### The volume per atom of HfTiAl4O10 (Amm2) as a function of biaxial strain in the (001) plane

The question is at which biaxial strain in the (001) plane the volume per atom of HfTiAl4O10 (Amm2) reaches 10.73 Å³, within 0.03 Å³. Calculations with r2SCAN in VASP answer it. Calculations are available only at -2.4, -1.2, 0, +1.2 and +2.4 %, so the answer must be chosen from these settings.

Starting at -1.2 % gives 10.39 Å³. It is known that stretching a crystal usually gives it more volume. The present value is too low, so the search moves to 0 % and obtains 10.56 Å³. A straight line through the last two runs reaches the target near +1.2 %. The nearest available setting, +1.2 %, gives 10.72 Å³. With this result inside the tolerance, the search stops.

The table below lists all runs described above, in the order in which they were performed.

```
strain (%)  volume per atom (Å³)
-1.2                       10.39
0                          10.56
1.2                        10.72
```